Choosing the pressure that gives Si7PbC8 (P3m1) a target volume per atom

Here is a search problem. For Si7PbC8 (P3m1), at which pressure does the volume per atom come to 11.219 Å³ within 0.040 Å³? The runs use r2SCAN in the unnamed code. Only the settings 0, 5, 10 and 20 GPa are open to us, so we work with these.

As a starting point we take 10 GPa, which gives 10.709 Å³. The value so far is too low. Since pressure lowers the volume per atom, the next setting should be 5 GPa. It gives 10.941 Å³.

A straight line through the last two runs reaches the target at about -1.0 GPa. The nearest available setting is 0 GPa, and it gives 11.200 Å³. That is close enough to the target of 11.219 Å³, and we can stop.